Finding the right formation energy among crystals of space group C2/m

Task: among 10 crystals of space group C2/m, find one with a formation energy of −1.08 eV/atom to within 0.10 eV/atom. Candidates are calculated one after another with PBE in CP2K 2026.2. Each candidate's mean nearest-neighbour distance is known from previous calculations and listed below.

| candidate | mean nearest-neighbour distance (Å) |
|---|---|
| Na2CrInO4 | 2.1554 |
| Ta2Nb5N7 | 2.1770 |
| Lu2C2O7 | 1.5374 |
| ScInN2 | 2.2807 |
| Ni3Sn4 | 2.6327 |
| ScTaO4 | 1.9372 |
| Li3Al2Bi2 | 2.8473 |
| Sc4GeO8 | 1.9910 |
| Zr4Nb2N3 | 2.2338 |
| Ta2W3 | 2.7450 |

Earlier work on crystals of space group C2/m suggests a rule of thumb: where the mean nearest-neighbour distance is larger, the formation energy is mostly higher too. We follow it here.

Run 1 is Ta2W3, and the formation energy comes out as −0.07 eV/atom. The last result is above the target, so the search moves to a smaller mean nearest-neighbour distance. Zr4Nb2N3, with 2.2338 Å, gives −1.12 eV/atom. That matches −1.08 eV/atom within the tolerance, so this is our crystal.